Among 13 lead-doped crystals, is there one whose substitution energy comes to 1.577 eV, within 0.200 eV? The substitution energy of each candidate is worked out in turn, using r2SCAN in the unnamed code.

Here are the candidates alongside their distance to the site's neighbours, as found in earlier calculations.

| candidate | crystal structure | defect | mean distance to neighbours (Å) |
|---|---|---|---|
| MnGaGe | P4/nmm | Pb-doped, cell of 24 atoms | 2.893 |
| TaVC2 | R-3m | Pb-doped, cell of 28 atoms | 2.331 |
| ZnSe | wurtzite | Pb-doped, cell of 36 atoms | 2.864 |
| Cu3AsS4 | Pmn2_1 | Pb-doped, cell of 32 atoms | 2.808 |
| AgInTe2 | I-42d | Pb-doped, cell of 32 atoms | 3.005 |
| Ca2NbBiO6 | Amm2 | Pb-doped, cell of 40 atoms | 2.584 |
| AlGa5N6 | P3m1 | Pb-doped, cell of 48 atoms | 2.205 |
| Zr7HfN8 | C2/m | Pb-doped, cell of 32 atoms | 2.481 |
| ZnSnAs2 | I-42d | Pb-doped, cell of 32 atoms | 2.702 |
| BaIn2O4 | P2_1/m | Pb-doped, cell of 28 atoms | 2.346 |
| Li2MgBi | P4/mmm | Pb-doped, cell of 32 atoms | 3.089 |
| NaLiAg2Cl4 | Pmm2 | Pb-doped, cell of 32 atoms | 2.996 |
| Ga2Ag2TeS3 | C2 | Pb-doped, cell of 32 atoms | 2.759 |

For lead-doped crystals, past results indicate that the distance to the site's neighbours and the substitution energy tend to move in opposite directions. A larger distance to the site's neighbours therefore points to a lower substitution energy, which informs the next choice.

The search opens with Pb-doped AgInTe2, and the result is 0.987 eV.

To bring the value up, the next choice has a smaller distance to the site's neighbours: Pb-doped MnGaGe, at 2.893 Å, giving 1.263 eV.

From the last two results, the linear estimate is a distance to the site's neighbours of about 2.766 Å. Pb-doped Ga2Ag2TeS3 comes nearest among those not yet tried, with 2.759 Å, and gives 1.677 eV.

That settles it: this is the crystal that meets the target of 1.577 eV.